We searched 11 crystals of 5 elements for a formation energy of -2.59 eV/atom within 0.10 eV/atom, calculating one candidate at a time with PBEsol in VASP. The volume per atom of each candidate is known from earlier calculations and listed below.

| candidate | structure | volume per atom (Å³) |
|---|---|---|
| Zr2HfTiS4O4 | C2 | 17.553 |
| BaSrTaAlO6 | F-43m | 12.153 |
| BaCaAlRuO6 | F-43m | 11.466 |
| KLaZrBiO6 | F-43m | 14.987 |
| Al3InSbAsP2 | Pm | 24.318 |
| Sr2Au2SeSF2 | P4mm | 18.689 |
| CdCuAgGeTe4 | I-4 | 29.549 |
| Ga2In2SbAsP2 | P1 | 25.355 |
| MgZnSiGeN4 | P1 | 10.987 |
| BaLaCuBO5 | P4bm | 12.681 |
| Zn6Cd6TeSe2S9 | P31m | 23.198 |

The choice is guided by earlier results for crystals of 5 elements: where the volume per atom is larger, the formation energy is mostly higher. For Zn6Cd6TeSe2S9, the first candidate, the result is -0.64 eV/atom. Since the value is too high, we pick BaSrTaAlO6 with its smaller volume per atom (12.153 Å³) and obtain -3.17 eV/atom. From a straight line through the last two points, the volume per atom should be near 14.685 Å³. We choose KLaZrBiO6, with 14.987 Å³, and obtain -2.35 eV/atom. The last two results, joined by a straight line, suggest a volume per atom of roughly 14.158 Å³. The remaining candidate nearest to it, BaLaCuBO5 at 12.681 Å³, yields -2.59 eV/atom. The result is within tolerance, so this is the crystal sought, and the search ends after four runs.